This search concerns InPt5P (P4/mmm). We want its volume per atom to come to 15.53 Å³, within 0.02 Å³, by choosing the biaxial strain in the (001) plane. Each setting is calculated with PBEsol in VASP 6.6.1. The calculations can be done only at -1.5, -0.75, 0, +0.75 and +1.5 %.

At -1.5 %, the first run gives 15.29 Å³.

Our value is too low. It is known that stretching a crystal usually gives it more volume. This points to 0 % as the next setting. With 0 %, the value is 15.54 Å³.

This result matches 15.53 Å³ within the tolerance. So the search is complete.